For Al2CoRu (P4/mmm), the pressure giving a lattice parameter a of 2.9267 Å within 0.0020 Å is located with PBE calculations in GPAW 26.7.0. Computations were restricted to 0, 3, 6 and 9 GPa.

A first run at 0 GPa gives 2.9435 Å.

As pressure usually shortens the lattice parameters and the result so far is too high, the search moves to 3 GPa, giving 2.9280 Å. This lies within tolerance, so the search stops after two runs.